This search looks for the biaxial strain in the (001) plane at which the density of ZnCu2GeTe4 (I-4) comes to 6.17 g/cm³, within 0.01 g/cm³. Each run uses LDA in CP2K 2026.2. Only the values -1.6, -0.8, 0, +0.8 and +1.6 % can be sampled in the calculations.

The search begins at 0 %, which gives 6.13 g/cm³. The last value was too low. It is known that stretching a crystal usually lowers its density. This points to −0.8 % as the next setting. The run gave 6.17 g/cm³. The value is within the tolerance. No further runs are needed. The search took two runs.